We look among 11 crystals of three elements for one whose effective electron mass is 0.478 mₑ, to within 0.020 mₑ. Each candidate is calculated separately with LDA in SIESTA 5.4.2. Structure relaxation was done separately, with PBE+D3(BJ). Earlier calculations give the minimum direct gap for each candidate, as follows.

\begin{tabular}{lrr}
\hline
candidate & structure & minimum direct gap (eV) \\
\hline
Mo4SeS7 & P3m1 & 1.349 \\
MgPbO2 & Amm2 & 1.193 \\
AuBiCl4 & Cmmm & 0.908 \\
AlB5As6 & P-6m2 & 0.591 \\
In2SeS & P-6m2 & 0.361 \\
Pd3P2S8 & P-3m1 & 1.488 \\
MoSeS & P6\_3mc & 1.594 \\
MgSnO2 & Amm2 & 1.301 \\
AlB5P6 & P-6m2 & 0.658 \\
InAuCl4 & C2/m & 0.888 \\
ZnSn3O4 & P4mm & 1.645 \\
\hline
\end{tabular}

For crystals of three elements, earlier results point one way: a larger minimum direct gap mostly comes with a larger effective electron mass. The choice of candidate follows this. AuBiCl4 first. Its effective electron mass is 0.449 mₑ. Below target. Next is MgSnO2, with a larger minimum direct gap of 1.301 eV. Result: 0.233 mₑ. MgSnO2 moves us away from the target instead of toward it. The minimum direct gap alone does not settle it. We go on searching. Since that is too low, we pick a crystal with a larger minimum direct gap, namely ZnSn3O4 at 1.645 eV. It gives 0.493 mₑ. So this is the crystal we were looking for.